# Matching a desired minimum direct gap within a set of crystals that contain selenium

The question here is which of 9 crystals that contain selenium has a minimum direct gap of 0.5 eV, to within 0.1 eV. I calculated the minimum direct gap of the candidates one after another with r2SCAN+D3(BJ), using VASP 6.6.1.

From earlier calculations, I compiled the mean nearest-neighbour distance of all candidates, as listed below.

```json
[
  {"candidate": "Ga3SbTe4Se2", "structure": "Pm", "mean nearest-neighbour distance (Å)": 2.61},
  {"candidate": "WTeSe", "structure": "Pm", "mean nearest-neighbour distance (Å)": 2.59},
  {"candidate": "ZrSn3Se8", "structure": "P-3m1", "mean nearest-neighbour distance (Å)": 2.71},
  {"candidate": "W2Se3S", "structure": "Cm", "mean nearest-neighbour distance (Å)": 2.47},
  {"candidate": "Ga2InTeSe2", "structure": "Cm", "mean nearest-neighbour distance (Å)": 2.53},
  {"candidate": "Bi3SbTeSe3S2", "structure": "Cm", "mean nearest-neighbour distance (Å)": 2.83},
  {"candidate": "WSeS", "structure": "C2/m", "mean nearest-neighbour distance (Å)": 2.44},
  {"candidate": "Mg2Al2Se5", "structure": "P-3m1", "mean nearest-neighbour distance (Å)": 2.45},
  {"candidate": "AuSbP2Se6", "structure": "C2", "mean nearest-neighbour distance (Å)": 2.28}
]
```

I chose candidates using a trend seen in earlier results for crystals that contain selenium: those with a larger mean nearest-neighbour distance mostly have a smaller minimum direct gap.

1. I started the search with Ga2InTeSe2, whose minimum direct gap came out as 0.9 eV.
2. Since the result is above the target, the next candidate was ZrSn3Se8, with a larger mean nearest-neighbour distance of 2.71 Å. This gave 0.5 eV.

With this result inside the tolerance, I identified this crystal as the one sought.